**Screening crystals of three elements for a target effective hole mass**

We search 11 crystals of three elements for an effective hole mass of 1.5 mₑ, allowing a deviation of 0.1 mₑ. The calculations, one candidate at a time, use LDA in VASP. The structures entering these calculations come from an earlier relaxation with PBEsol. The following table shows the minimum direct gap for each candidate, as obtained in earlier calculations.

\begin{tabular}{lrr}
\hline
candidate & structure & minimum direct gap (eV) \\
\hline
Ba2Hf7Se16 & R-3 & 1.3 \\
ScAlO3 & Imma & 3.4 \\
Zr3HfO8 & Pm & 4.3 \\
Cu4SO & P-43m & 1.2 \\
Al5As4P & Imm2 & 1.3 \\
Ga4InP5 & R3m & 1.0 \\
Si3Ge3N8 & Pm & 3.3 \\
ScTaO4 & Pnc2 & 3.5 \\
SiGe3O8 & C2/m & 2.3 \\
SiSnC2 & P6\_3mc & 2.4 \\
LiNbO3 & R-3c & 2.6 \\
\hline
\end{tabular}

Since earlier results for crystals of three elements show that those with a larger minimum direct gap mostly have a larger effective hole mass, we let the minimum direct gap guide our choice.

The first candidate is Al5As4P, and the calculation gives 0.3 mₑ. Too low. A crystal with a larger minimum direct gap should bring us closer, so we try ScAlO3 with 3.4 eV, which gives 1.3 mₑ. From the last two results, a linear estimate gives a minimum direct gap of roughly 3.8 eV. Among the candidates left, ScTaO4 is nearest with 3.5 eV. The result is 2.4 mₑ. The results collected so far, read together with the rule behind the search, place the minimum direct gap of the wanted crystal between 3.4 eV and 3.5 eV. Since no candidate that remains untried has a minimum direct gap in that interval, the search stops here. The nearest value came from ScAlO3, which gave 1.3 mₑ.